Which pressure gives La4Y2O9 (C2/m) a lattice parameter a of 13.30 Å, within 0.03 Å? Calculations with MACE-MPA-0 in MACE 0.3.16 will tell us. The runs available to us cover 0, 5, 10 and 15 GPa, and nothing in between.

Our first run is at 0 GPa, and it returns 13.80 Å. So far the result is too high. We know that pressure usually shortens the lattice parameters. That points us to 5 GPa, which comes out at 13.54 Å. A linear estimate from the last two runs points to about 9.6 GPa. Taking the nearest available setting, 10 GPa, we get 13.30 Å. That is within the tolerance, so we stop.